For CoNi3Si4 (R3), the mean nearest-neighbour distance depends on the biaxial strain in the (0001) plane. The aim is to find the setting that gives 2.3369 Å within a tolerance of 0.0006 Å, and MACE-MPA-0 calculations in MACE 0.3.16 are used for this. Only a limited set of settings is available for the calculations, namely -1.5, -1, -0.5 and 0 %.

The search is begun at 0 %, where 2.3410 Å is found. The next setting is fixed by the observation that stretching a crystal usually moves its atoms apart. As the present value is too high, the run is made at −1 %. It gives 2.3330 Å. A straight-line estimate from the last two runs gives approximately −0.51 %. The nearest possible setting, −0.5 %, is taken, and a value of 2.3367 Å results. The target of 2.3369 Å is thus met within the tolerance, and the search is complete after three runs.